Question: which of 12 films with (110) faces that contain antimony has a surface energy of 0.614 J/m², within 0.020 J/m²? The surface energy is calculated with PBE in VASP, one candidate at a time.

Table: mean nearest-neighbour distance of the candidates, from earlier calculations.

```
candidate       crystal structure    film  mean nearest-neighbour distance (Å)
SnSb(110)                  P4/mmm   8.7 Å                               2.9471
InSb(110)             zinc blende   9.4 Å                               2.8584
FeSbO4(110)                I4_1md   9.4 Å                               1.9169
LiPd2Sb(110)              Heusler   4.5 Å                               2.6643
Sb4Te3Se3(110)               C2/m   3.5 Å                               2.7300
MnSb4(110)                   C2/m   7.9 Å                               2.6980
Ba2AgSb(110)              Heusler   8.9 Å                               3.5529
Na3Sb(110)                  Fm-3m  10.7 Å                               3.1384
AlNi2Sb(110)                 Pmm2   4.8 Å                               2.4605
ZnSnSb2(110)                I-42d   6.8 Å                               2.7186
MnNiSb(110)          half-Heusler  10.4 Å                               2.5074
AlInSbAs(110)              P222_1  13.1 Å                               2.5943
```

Earlier results for films with (110) faces that contain antimony show that those with a larger mean nearest-neighbour distance mostly have a lower surface energy. This guides the choice of candidates. First, FeSbO4(110) is calculated, giving 0.726 J/m². The result is too high. AlNi2Sb(110), with a larger mean nearest-neighbour distance of 2.4605 Å, follows and gives 0.605 J/m². This is within the tolerance of the target, so this crystal is the one sought.